The task is to identify which of 9 crystals that contain cobalt has a formation energy of 0.552 eV/atom within 0.030 eV/atom. Candidates are calculated one after another with rSCAN, using GPAW.

For each candidate, the volume per atom has been obtained in earlier calculations. These values are collected in the table below.

| candidate | volume per atom (Å³) |
|---|---|
| AlCo2Si2 (P-3m1) | 12.096 |
| ZnAlCo (half-Heusler) | 14.530 |
| CoSi (P6_3/mmc) | 14.611 |
| CoSi (P2_13) | 10.622 |
| CoSi (CsCl type) | 10.651 |
| CoSi (rock salt) | 12.452 |
| AlCo2Ge2 (P-3m1) | 13.240 |
| AlGa2Co2 (P-3m1) | 13.355 |
| CoSi (zinc blende) | 16.191 |

In earlier results for crystals that contain cobalt, the volume per atom and the formation energy mostly increase together. This relation, limited to crystals that contain cobalt, served as a guide in the search.

For CoSi (P6_3/mmc), the first candidate, the formation energy is calculated to be 0.260 eV/atom.

With the result below the target, CoSi (zinc blende) is selected next for its larger volume per atom of 16.191 Å³. This yields 0.549 eV/atom.

This crystal is thus the one sought, and no further candidates were calculated. In total, two runs were made.